The task is to find, among 9 crystals that contain chlorine, one whose minimum direct gap is 6.1 eV within 0.1 eV. The minimum direct gap comes from PW91 calculations in SIESTA 5.4.2, run for one candidate at a time. Before these calculations, the structures had been relaxed with PBEsol. The following list gives the mean atomic mass of each candidate, known in advance.

| candidate | structure | mean atomic mass (u) |
|---|---|---|
| Cs2KLiCl4 | P4mm | 56.71 |
| Cs2LiInCl4 | P4mm | 66.17 |
| K4NbBiCl12 | R-3m | 49.09 |
| Ag4BrCl3 | P4/mmm | 77.22 |
| Cs2LiAgCl4 | P4mm | 65.30 |
| NaClO4 | Cmcm | 20.41 |
| Li4BrCl3 | P4/mmm | 26.75 |
| K4BiPCl12 | R-3m | 45.65 |
| Na4BrCl3 | P4/mmm | 34.78 |

For crystals that contain chlorine, earlier results link a higher mean atomic mass to a smaller minimum direct gap in most cases. This is used to pick the next candidate.

1. The first candidate is K4BiPCl12, with a minimum direct gap of 1.1 eV.
2. The last result lies below the target. Going to a lower mean atomic mass, the choice is NaClO4 with 20.41 u, giving 6.1 eV.

That is within the tolerance, so this crystal is the one being looked for.